### Screening crystals that contain tungsten by mean nearest-neighbour distance

Among 15 crystals that contain tungsten, I looked for one with a mean nearest-neighbour distance of 1.9909 Å, within 0.0200 Å, calculating one at a time with MACE-MPA-0+D3(BJ) in MACE.

Each candidate's mean atomic mass was known in advance:

```
candidate        mean atomic mass (u)
W2Se3S (P2/m)                     106
WMoSe4 (Pmmn)                      99
WTeS (R3m)                        114
WS2 (R3m)                          83
WMoSe3S (Pm)                       91
W3MoS8 (Imm2)                      75
W3MoTe3Se5 (Pm)                   119
AlIn5WO12 (P1)                     51
ZrHfW2N4O4 (Cm)                    63
W4SeS7 (Pm)                        87
W2SeS3 (Cm)                        90
WMo3SeS7 (Cm)                      65
WMo2Se3S3 (Cm)                     79
W2MoSe2S4 (Cm)                     83
WMo3Se3S5 (Cm)                     72
```

The guide here was a trend from earlier results for crystals that contain tungsten, in which a higher mean atomic mass mostly comes with a larger mean nearest-neighbour distance. Starting with W2SeS3, I got a mean nearest-neighbour distance of 2.4256 Å. Since the result was too high, I moved to a crystal with a lower mean atomic mass, AlIn5WO12 (51 u), and got 1.9877 Å. Since this is within the tolerance, this crystal is the answer, found after two runs.